One candidate at a time, r2SCAN calculations in VASP 6.6.1 are used to find which of 8 films with (111) faces that contain chlorine reaches a minimum direct gap of 1.687 eV, to within 0.200 eV.

Values of mean nearest-neighbour distance for the candidates are known from earlier calculations and are given in the following table.

| candidate | crystal structure | film | mean nearest-neighbour distance (Å) |
|---|---|---|---|
| Cs2SnCl6(111) | Fm-3m | 11.9 Å | 2.720 |
| Rb2SnCl6(111) | Fm-3m | 11.7 Å | 2.682 |
| Cs2TeCl6(111) | Fm-3m | 6.0 Å | 2.790 |
| BaCl2(111) | fluorite | 12.8 Å | 3.162 |
| Rb2TeCl6(111) | Fm-3m | 18.3 Å | 2.771 |
| Si3Cl(111) | – | 9 Å, H-capped, Cl at the surface | 2.206 |
| Rb2PdCl6(111) | Fm-3m | 17.1 Å | 2.585 |
| CaCl2(111) | fluorite | 3.8 Å | 2.943 |

In earlier results for films with (111) faces that contain chlorine, the minimum direct gap is mostly larger where the mean nearest-neighbour distance is larger. This was taken as a guide for the search among films with (111) faces that contain chlorine.

First run, Cs2SnCl6(111): minimum direct gap 3.374 eV. This is too high, so a crystal with a smaller mean nearest-neighbour distance is taken next: Rb2PdCl6(111), with 2.585 Å. It gives 1.560 eV. Rb2PdCl6(111) gives 1.560 eV, which is accepted.